Which share of S replaced by Se gives LiGaS2 (I-42d) a lattice parameter c of 10.7373 Å within 0.0300 Å? Calculations with SevenNet-0 in SevenNet answer this. Only 0, 25, 50, 75 and 100 % can be used as settings for the runs.

The search begins at 75 %, with a result of 10.8537 Å.

With the value too high and only one point so far, the next calculation is placed at 25 %, which yields 10.5971 Å.

By a linear estimate, the target lies at about 52 %. The next run uses 50 %, the nearest available, and gives 10.7407 Å.

This meets the target within the tolerance, which ends the search.